For Tc (hcp), a lattice parameter c of 4.352 Å is wanted, within 0.004 Å. The pressure that gives it is found from PBEsol calculations in VASP. Available settings: 0, 5, 10 and 20 GPa. No other settings can be run.

At 20 GPa, a first value of 4.274 Å is obtained. 10 GPa is chosen next. The reason is that the current value is too low and pressure usually shortens the lattice parameters. The run at 10 GPa gives 4.310 Å. The target is placed at about -1.7 GPa by a straight line through the last two runs. The run at 0 GPa, the nearest setting, gives 4.351 Å. The tolerance is met, so no further runs are needed.